Which of 16 crystals with the cubic perovskite structure had a volume per atom of 9.3 Å³, within 1.0 Å³? The volume per atom was calculated for one candidate at a time with r2SCAN in VASP.

For each candidate, the mean atomic mass was known beforehand:

| candidate | mean atomic mass (u) |
|---|---|
| KHgBr3 | 95.88 |
| SrSnO3 | 50.87 |
| BaLiF3 | 40.25 |
| SrHfO3 | 62.82 |
| ScAlO3 | 23.99 |
| AuHgH3 | 80.12 |
| TlPbI3 | 158.46 |
| RbHgH3 | 57.82 |
| TlNiF3 | 64.01 |
| VAlO3 | 25.18 |
| LiZnF3 | 25.86 |
| NaHgH3 | 45.32 |
| BaMoO3 | 56.26 |
| RbHgF3 | 68.61 |
| TaAgO3 | 67.36 |
| LaLuO3 | 72.38 |

Earlier results for crystals with the cubic perovskite structure showed that those with a higher mean atomic mass mostly had a larger volume per atom, and this guided the choice. The first candidate was SrSnO3, with a volume per atom of 13.4 Å³. With the result too high, the next pick was BaLiF3, whose mean atomic mass was lower at 40.25 u. It gave 12.6 Å³. Since the value was above the target, LiZnF3 was tried next, with a lower mean atomic mass of 25.86 u. The result was 12.5 Å³. That was too high, so the next candidate had a lower mean atomic mass: ScAlO3, with 23.99 u. It gave 9.4 Å³. This was the crystal in question, since its value lay within the tolerance of the target.